### Finding the strain along [100] under uniaxial stress that gives VNi2 (Immm) a chosen Fermi velocity

The goal is the strain along [100] under uniaxial stress at which VNi2 (Immm) has a Fermi velocity of 3.422 ×10⁵ m/s, to within 0.020 ×10⁵ m/s. Each run uses LDA in CP2K 2026.2. Only -2, -1, 0, +1 and +2 % are open to calculation.

A first calculation at 0 % gives 3.664 ×10⁵ m/s. This is too high. With a single run the direction is unknown, so we test -2 % and get 3.849 ×10⁵ m/s. A straight line through the last two results points to +2.6 %. The nearest setting we can use is +2 %. It gives 3.429 ×10⁵ m/s. Close enough to the target of 3.422 ×10⁵ m/s. The search ends after three runs.

Below is every run so far, listed in order of execution.

| strain (%) | mean Fermi velocity (×10⁵ m/s) |
|---|---|
| 0 | 3.664 |
| -2 | 3.849 |
| 2 | 3.429 |